**Finding the biaxial strain in the (0001) plane that gives TiTaNb2N4 (P3m1) a set mean nearest-neighbour distance**

Task: find the biaxial strain in the (0001) plane at which the mean nearest-neighbour distance of TiTaNb2N4 (P3m1) reaches 2.1456 Å within 0.0030 Å, using PET-MAD-S 1.6 calculations in UPET. Runs are possible only at -3, -1.5, 0, +1.5 and +3 %.

The run at 0 % comes out at 2.1772 Å. The current value is too high. As stretching a crystal usually moves its atoms apart, -1.5 % is the setting to try next. It gives 2.1618 Å. A straight line through the last two runs reaches the target near -3.1 %. The nearest available setting, -3 %, gives 2.1472 Å. This matches 2.1456 Å within the tolerance. The search ends after three runs.